## The lattice parameter b of WMo (Cmme) as a function of pressure

The search concerns WMo (Cmme) and asks which pressure brings its lattice parameter b to 4.438 Å, within 0.003 Å. The answer is obtained from EAM calculations in LAMMPS. Calculations are available only at 0, 3, 6 and 12 GPa.

A first calculation at 0 GPa yields 4.469 Å. Because pressure usually shortens the lattice parameters, a value that is too high points to 3 GPa as the next setting. This run gives 4.454 Å.

A straight line through the two most recent results suggests the target near 6.2 GPa. The closest available setting is at 6 GPa, and there the value is 4.440 Å. This lies within the tolerance, and no further runs are required.